The biaxial strain in the (10-10) plane needed for a target volume per atom in Co3Cu5Ru2 (P-6m2)

We want the biaxial strain in the (10-10) plane at which Co3Cu5Ru2 (P-6m2) has a volume per atom of 11.88 Å³, to within 0.02 Å³. To find it we run PET-OMat-S in UPET 0.3.1 at several settings. Calculations can be done at -1, 0, +1 and +2 %, and at no other setting.

We start at 0 % and get 12.02 Å³. Our last value was too high, and since stretching a crystal usually gives it more volume, we know where to look next. The run at −1 % gives 11.87 Å³. This is close enough to the target of 11.88 Å³, and the search stops after two runs. The setting that would give exactly 11.88 Å³ lies, by interpolation, near −0.93 %.